**Choice of a crystal among films that contain germanium by maximum atomic spin moment**

Among 14 films that contain germanium, which one reaches a maximum atomic spin moment of 2.32 μB within 0.10 μB? PBE calculations in VASP 6.6.1 test one candidate at a time.

From earlier calculations, the candidates have the following values of mean nearest-neighbour distance:

<table>
<tr><th>candidate</th><th>crystal structure</th><th>film</th><th>mean nearest-neighbour distance (Å)</th></tr>
<tr><td>CoNi2Ge3(010)</td><td>–</td><td>10 Å, Co at the surface</td><td>2.378</td></tr>
<tr><td>CeCu2SiGe(100)</td><td>I4mm</td><td>4.1 Å</td><td>2.504</td></tr>
<tr><td>FeMoGe2(001)</td><td>P2_1</td><td>9.8 Å</td><td>2.399</td></tr>
<tr><td>MnGe(001)</td><td>P2_13</td><td>9.5 Å</td><td>2.455</td></tr>
<tr><td>Mn3Ge(0001)</td><td>P6_3/mmc</td><td>4.2 Å</td><td>2.478</td></tr>
<tr><td>FeGe(10-10)</td><td>P6/mmm</td><td>5.7 Å</td><td>2.421</td></tr>
<tr><td>LaMn2Ge2(101)</td><td>I4/mmm</td><td>3.8 Å</td><td>2.561</td></tr>
<tr><td>CrGeTe2(10-10)</td><td>P-3m1</td><td>7.2 Å</td><td>2.800</td></tr>
<tr><td>Fe2SiGe(100)</td><td>P2_1</td><td>9.1 Å</td><td>2.356</td></tr>
<tr><td>Ce2Al2SiGe(010)</td><td>Imm2</td><td>4.2 Å</td><td>2.651</td></tr>
<tr><td>Cr3GeSb2(10-10)</td><td>–</td><td>10 Å, Ge at the surface</td><td>2.623</td></tr>
<tr><td>CrMoSiGe(001)</td><td>P2_1</td><td>14.5 Å</td><td>2.442</td></tr>
<tr><td>EuGe2(11-20)</td><td>P6/mmm</td><td>11.0 Å</td><td>2.750</td></tr>
<tr><td>TaNi2Pd2Si2Ge(010)</td><td>–</td><td>12 Å, Ta at the surface</td><td>2.397</td></tr>
</table>

Earlier results for films that contain germanium show that those with a larger mean nearest-neighbour distance mostly have a larger maximum atomic spin moment. This guides the choice among the candidates.

The search starts with CrMoSiGe(001), which gives 1.91 μB.

Too low, so the search moves to a larger mean nearest-neighbour distance. The choice is Mn3Ge(0001), with 2.478 Å, which gives 2.32 μB.

This crystal meets the target of 2.32 μB within the tolerance and is the one that was looked for.